## Finding the biaxial strain in the (10-10) plane that gives Re (hcp) a chosen strain normal to the plane

This section looks for the biaxial strain in the (10-10) plane at which the strain normal to the plane of Re (hcp) comes to −1.32 % (to within 0.30 %). The calculations use EAM in LAMMPS. Calculations can be run only at the following settings: -3, -1.5, +1.5 and +3 %.

We begin at −1.5 %, which gives 1.33 %. The current value is too high. It is known that a crystal that is stretched in a plane usually gets thinner across it, so the appropriate next step is +3 %, for which the value is −2.54 %. A linear estimate from the last two runs puts the target at roughly +1.6 %. We therefore run at +1.5 %, the closest available setting, and obtain −1.29 %. The value lies inside the tolerance, so the search finishes with three runs.

The table below lists every run described above, in the order in which it was carried out.

\begin{tabular}{lr}
\hline
strain (\%) & normal strain (\%) \\
\hline
-1.5 & 1.33 \\
3 & -2.54 \\
1.5 & -1.29 \\
\hline
\end{tabular}